The task is to find the strain along [0001] under uniaxial stress at which Al5GaN6 (P31m) has a minimum direct gap of 4.022 eV, to within 0.006 eV. The calculations use LDA in CP2K 2026.2. Only the following settings are available for runs: -4.5, -3, -1.5 and 0 %.

The first run, at 0 %, gives 4.081 eV.

The result at the extreme setting exceeds the target, which leaves settings on a single side. Of these, -3 % is the next to run, and it returns 4.020 eV. Since this is within the tolerance, the search is finished after two runs.